Problem: find the biaxial strain in the (10-10) plane for which the calculated density of Zr3CN (R3c) lies within 0.01 g/cm³ of 6.67 g/cm³. Method: PET-OMAD-S, in UPET. Only the following settings are available for runs: -1, 0, +1 and +2 %.

A first calculation at 0 % yields 6.85 g/cm³. Here stretching a crystal usually lowers its density. With the value so far too high, that places the next run at +1 %, and the result there is 6.75 g/cm³.

If the value changes linearly, the target lies at about +1.8 %. So we take +2 %, the nearest setting, and find 6.66 g/cm³. That is within the tolerance, and the search is complete.

It helps to see all the runs together. The table gives them in the order in which they were done.

```
strain (%)  density (g/cm³)
0                      6.85
1                      6.75
2                      6.66
```